The question for Ba3Ti2SnO9 (P4/mmm) is this: at which strain along [001] under uniaxial stress does its density come to 6.30 g/cm³, within 0.01 g/cm³? Calculations with PBE in VASP 6.6.1 will tell us. In answering this, we are restricted to the settings at which a run can be made, namely -1.6, -0.8, 0, +0.8 and +1.6 %.

Starting at 0 %, we obtain 6.25 g/cm³. To correct a value that is too low, we use the fact that stretching a crystal usually lowers its density. It points to −0.8 % as the next setting, for which we find 6.27 g/cm³. If we draw a straight line through the last two results, it meets the target at roughly −2.00 %. We therefore run at −1.6 %, the closest setting available, and obtain 6.30 g/cm³. The result therefore lies close enough to the target of 6.30 g/cm³, and we stop after three runs.